This section records a search for the pressure that brings the density of AlRh (CsCl type) to 8.390 g/cm³, with a tolerance of 0.020 g/cm³. All runs use PBEsol in VASP 6.6.1. Calculations are available only at the following settings: 0, 2.5, 5, 7.5 and 10 GPa.

The search begins at 0 GPa, which gives 8.215 g/cm³. It is known that pressure raises the density. With the current value too low, the next run therefore uses 5 GPa and returns 8.400 g/cm³. This value is acceptable, being within the tolerance, and the search concludes with two runs in all. Interpolated between the runs, the setting for exactly 8.390 g/cm³ is about 4.73 GPa.